### Finding the share of Ga replaced by In that gives Al2Ga3As3P2 (Cm) a chosen lattice parameter c

For Al2Ga3As3P2 (Cm), the question is which share of Ga replaced by In brings the lattice parameter c to 16.886 Å within 0.040 Å. Calculations with PBEsol in VASP were used to find out. The calculations were limited to the settings 0, 33.3, 66.7, 83.3 and 100 %. Any answer therefore refers to one of these values rather than to a point in between.

At 0 %, the first calculation gives 16.247 Å. The first run used the setting at one end of the available range, and the value it gave was too low. This meant that only the settings on one side of it were left to try, so the next run used 66.7 %, which gave 16.743 Å.

The last two runs, joined by a straight line, point to about 86 %. At 83.3 %, the closest setting to that, the value is 16.883 Å. The result is within the tolerance of the target, so the search finished after three runs.